# Solution: choosing one of the crystals of space group Imm2 by its longitudinal speed of sound

The task is to pick from 14 crystals of space group Imm2 one whose longitudinal speed of sound is 7.0 km/s, to within 0.2 km/s. I run MACE-MPA-0 calculations in MACE for one candidate after another.

Earlier calculations give the mean nearest-neighbour distance of each candidate, as listed below.

| candidate | mean nearest-neighbour distance (Å) |
|---|---|
| NbVN2 | 2.1410 |
| TaNbCS | 2.3245 |
| Si2Ge3Sn | 2.4520 |
| Ti3Nb2C2N3 | 2.1400 |
| Si2GeSnO8 | 1.8152 |
| SiGe5Sn4 | 2.5694 |
| Hf2SeS3 | 2.5714 |
| Mg3Te2Se | 2.6710 |
| Hf2Ti2AlN5 | 2.1310 |
| Hf2Ti2NbN5 | 2.1769 |
| FeCoPt | 2.5992 |
| Si3GeC2 | 2.0007 |
| Ti3MoN2 | 2.0475 |
| TiNbMo2 | 2.7153 |

In earlier results for crystals of space group Imm2, the longitudinal speed of sound is mostly lower when the mean nearest-neighbour distance is larger. This tells me which candidate to try. My first choice is TaNbCS, which gives 5.6 km/s. Too low. I move to a smaller mean nearest-neighbour distance and choose Hf2Ti2AlN5 (2.1310 Å), which gives 7.1 km/s. The result is within the tolerance, so this is the crystal I wanted.